# Tuning the volume per atom of KTi2BiO6 (Fm-3m) by pressure

Which pressure gives KTi2BiO6 (Fm-3m) a volume per atom of 11.612 Å³? The tolerance is 0.030 Å³. Runs with PBE+SOC in the unnamed code settle this. Runs are available only at the following settings: 0, 2, 4, 6 and 8 GPa.

The first run, at 0 GPa, gives 12.117 Å³. It is known that pressure lowers the volume per atom. The value reached so far is too high. The next run therefore uses 4 GPa. Its result is 11.850 Å³. A straight line through the last two runs reaches the target at about 7.6 GPa. The nearest available setting is 8 GPa. It gives 11.612 Å³. The result matches the target of 11.612 Å³ within the tolerance. The search stops after three runs.